This search looks for the biaxial strain in the (110) plane that brings the mean nearest-neighbour distance of InP (zinc blende) to 2.5450 Å, to within 0.0020 Å, using r2SCAN in VASP. Runs are available at -2.25, -1.5, -0.75 and 0 % and at no other settings.

Starting at 0 %, the calculation returns 2.5568 Å. It is known that stretching a crystal usually moves its atoms apart. Since the value found so far is too high, the search shifts accordingly to -1.5 %, where the result is 2.5339 Å. On a linear estimate, the target lies at about -0.77 %. The nearest setting that can be used is -0.75 %, and it gives 2.5450 Å. With that, the target of 2.5450 Å is met within the tolerance, and three runs turned out to be enough.

The table below lists every run described above, in the order in which it was carried out.

```
strain (%)  mean nearest-neighbour distance (Å)
0                                        2.5568
-1.5                                     2.5339
-0.75                                    2.5450
```